# Finding a crystal with a chosen ionisation energy among films that contain aluminium

The goal is an ionisation energy of 5.148 eV, within 0.050 eV, found among 14 films that contain aluminium. The ionisation energy of each candidate is calculated in turn with r2SCAN in the unnamed code. For reference, the table below gives the band gap of the candidates, taken from earlier calculations.

| candidate | crystal structure | film | band gap (eV) |
|---|---|---|---|
| AlGaIn2P4(010) | Cm | 8.1 Å | 1.67 |
| ZnAlPS(11-20) | R3m | 9.6 Å | 2.14 |
| AlInSbAs(11-20) | P3m1 | 13.0 Å | 1.11 |
| AlGa2InSb4(11-20) | R3m | 11.0 Å | 0.81 |
| AlGaAsN(11-20) | P3m1 | 5.4 Å | 0.86 |
| AlGaInP3(010) | Imm2 | 9.9 Å | 1.26 |
| ScAlMgO4(11-20) | R3m | 8.2 Å | 4.30 |
| Y3AlN4(11-20) | R-3m | 8.3 Å | 0.88 |
| Al2GaIn2P5(11-20) | R3m | 6.0 Å | 0.90 |
| AlInBiAs(11-20) | R3m | 15.6 Å | 0.55 |
| AlGaSbP(11-20) | R3m | 6.3 Å | 0.41 |
| Al4GaSb5(11-20) | R3m | 8.7 Å | 1.00 |
| AlGa3As2P2(010) | Cm | 9.8 Å | 1.18 |
| Al2InN3(11-20) | – | 10 Å, In at the surface | 1.50 |

We can use a trend seen before in films that contain aluminium: a larger band gap mostly comes with a higher ionisation energy. It points to the next candidate. The first candidate is Al2InN3(11-20). Its ionisation energy comes out at 5.317 eV. That is too high, so next is a crystal with a smaller band gap. This is AlGaInP3(010), at 1.26 eV, and it gives 5.551 eV. Against the rule of thumb, AlGaInP3(010) ends up further from the target. The band gap is not the only thing that matters here. Since the result is too high, we turn to AlGa2InSb4(11-20), which has a smaller band gap (0.81 eV). It gives 4.815 eV. Drawing a straight line through the last two results, the target should lie near a band gap of 1.01 eV. The closest remaining candidate is Al4GaSb5(11-20) (1.00 eV), which gave 5.046 eV. The result is too low. We move to AlInSbAs(11-20), whose band gap is larger at 1.11 eV, and get 5.141 eV. This crystal meets the target, and we stop.